# The volume per atom of MnFeNi6 (Fm-3m) as a function of biaxial strain in the (001) plane

The question here: at what biaxial strain in the (001) plane does the volume per atom of MnFeNi6 (Fm-3m) reach 10.578 Å³, within 0.010 Å³? We answer it with PBEsol calculations in VASP. Calculations can be done at -2.25, -1.5, -0.75 and 0 % and at no other settings.

A first run at 0 % comes out at 10.723 Å³. The current value is too high. From physics, stretching a crystal usually gives it more volume, so the search moves on to -0.75 %. The result is 10.650 Å³. The last two runs, joined by a straight line, point to roughly -1.49 %. We take -1.5 %, the nearest option, which gives 10.576 Å³. That meets the target, so we stop after three runs.